I wanted to know at which pressure the minimum direct gap of TaVO5 (I4mm) reaches 0.32 eV, within 0.01 eV. I answered this with calculations using PBE in ABINIT. Only the settings 0, 4, 8 and 12 GPa are open to calculation here.

I started at 0 GPa, which gives 0.21 eV.

My first run used a setting at one end of the range, and its value came out too low. That leaves only the settings on one side, so I ran 8 GPa next. It gives 0.32 eV.

With this result the search is finished, after two runs in total.